**Tuning the density of ZrNiSi2 (Pmn2_1) by biaxial strain in the (100) plane**

At which biaxial strain in the (100) plane does the density of ZrNiSi2 (Pmn2_1) reach 5.984 g/cm³, within 0.008 g/cm³? Calculations with SevenNet-0 in SevenNet answer this. Values are available at -1.5, -0.75, 0, +0.75 and +1.5 %. Other settings have no entries.

The search begins at 0 %, with a result of 5.928 g/cm³. The current value is too low. The next setting is -0.75 %, because stretching a crystal usually lowers its density. The result is 5.964 g/cm³.

A linear estimate from the last two runs gives about -1.17 %. We run at the nearest setting, -1.5 %, and get 6.005 g/cm³. The results for -1.5 % and -0.75 % lie on either side of 5.984 g/cm³. No setting lies between them. Neither result is within the tolerance. The best one is -0.75 %, which gives 5.964 g/cm³. A straight line gives about -1.12 % for the target.